Finding the biaxial strain in the (0001) plane that gives Al2SeS (P-6m2) the wanted volume per atom

For Al2SeS (P-6m2), we look for the biaxial strain in the (0001) plane at which the volume per atom comes to 22.15 Å³, allowing 0.04 Å³ either way. We use PBE+D3(BJ) in VASP for each calculation. The available settings are -2.25, -1.5, -0.75 and 0 %, and runs can only be done at these values.

The first run, at 0 %, gives 22.94 Å³.

So far the value is too high. Here some physics helps: stretching a crystal usually gives it more volume. Following that, we try -0.75 % and get 22.69 Å³.

If we draw a straight line through the last two results, it hits the target at about -2.37 %. We run the nearest available setting, -2.25 %, and get 22.17 Å³.

This falls within the tolerance, so the search is finished.

Here are all the runs from this walkthrough, shown in the order we ran them.

```
strain (%),volume per atom (Å³)
0,22.94
-0.75,22.69
-2.25,22.17
```